Calculations with PBEsol in GPAW were used to find the strain along [001] under uniaxial stress that brings the volume per atom of In2AsP (P-4m2) to 26.734 Å³ within 0.020 Å³. Within this data set, the setting takes the values 0, +1.5, +3 and +4.5 % only.

A first run was made at 0 %. It gives 26.619 Å³.
It is known that stretching a crystal usually gives it more volume. As the value so far is too low, the next run used +1.5 % and yielded 26.738 Å³.
The deviation from the target of 26.734 Å³ is within the tolerance, and the search ends after two runs.